### Adjusting biaxial strain in the (11-20) plane to reach a target refractive index at 193 nm in BaO (NiAs type)

Calculations at the HSE06 level in VASP are used here to find at which biaxial strain in the (11-20) plane the refractive index at 193 nm of BaO (NiAs type) equals 2.437, within 0.008. At present, the calculations can be carried out at -2.4, -1.6, -0.8 and 0 % only.

A first run at -0.8 % comes out at 2.386.

Next comes -1.6 %, because the value is too low and one run alone does not tell which way to go. This gives 2.442. This lies within the tolerance, so the search ends here.